From 14 crystals that contain barium, a crystal is to be identified whose shear modulus is 14.5 GPa, within 3.0 GPa. The shear modulus is obtained one candidate at a time from SevenNet-0 calculations in SevenNet 0.13.0.

Earlier calculations provide the formation energy for every candidate, as shown below.

| candidate | structure | formation energy (eV/atom) |
|---|---|---|
| Ba3SrBiSb | Imm2 | -0.92 |
| Ba2TiRuO6 | P4/mmm | -2.46 |
| Rb2Ba3Sr3 | R3m | 0.11 |
| BaZr2PbO6 | Pmm2 | -2.86 |
| BaSrRu2O6 | Amm2 | -1.71 |
| Ba4Zr2SnPbO12 | I4/mmm | -2.63 |
| Ba2TeO5 | C2/c | -2.10 |
| BaAuSi2Ge | I4mm | -0.39 |
| Ba3SeO2 | P-3m1 | -2.31 |
| Ba2GeTe3 | P-3m1 | -1.20 |
| Ba2TiNbO6 | P4/mmm | -2.97 |
| Ba2RuSnO6 | P4/mmm | -1.99 |
| Ba2LiScO4 | P4/mmm | -2.70 |
| BaCaSn2O6 | Fm-3m | -2.16 |

Among crystals that contain barium, the shear modulus has in earlier results mostly fallen as the formation energy rises, and the search is guided accordingly.

The first crystal calculated is Ba2RuSnO6, with a result of 68.9 GPa. The result lies above the target. The next choice is therefore BaAuSi2Ge, whose formation energy of -0.39 eV/atom is higher. Its result is 12.8 GPa. This crystal is therefore the one sought, and the search ends.